Screening crystals of two elements by shear modulus

Target: a shear modulus of 53 GPa, within 4 GPa. Candidates: 15 crystals of two elements. I calculate them one by one with PBE, in GPAW 26.7.0. Known mean nearest-neighbour distances of the candidates, from earlier calculations:

| candidate | mean nearest-neighbour distance (Å) |
|---|---|
| LaTe (rock salt) | 3.240 |
| InN (NiAs type) | 2.374 |
| Mg3In (Cu3Au type) | 3.180 |
| BaCl2 (fluorite) | 3.198 |
| HfRu (CsCl type) | 2.812 |
| HfO2 (P4_2/nmc) | 2.081 |
| AlH3 (Fd-3m) | 1.723 |
| WC (zinc blende) | 2.034 |
| AuPt (WC type) | 2.833 |
| LaSn3 (Cu3Au type) | 3.404 |
| Si5Ge (P3m1) | 2.377 |
| GeO2 (rutile) | 1.903 |
| NiRu2 (CdI2 type) | 2.619 |
| InP (WC type) | 2.805 |
| SiGe3 (P-4m2) | 2.452 |

My choice follows earlier results for crystals of two elements, in which the shear modulus is mostly lower where the mean nearest-neighbour distance is larger. Starting with InP: 22 GPa. Below target. The next choice is Si5Ge, with a smaller mean nearest-neighbour distance of 2.377 Å, giving 60 GPa. A straight line through the last two results puts the target at a mean nearest-neighbour distance of about 2.456 Å. Of those left, SiGe3 comes nearest, at 2.452 Å. It gives 51 GPa. This is the crystal I was looking for.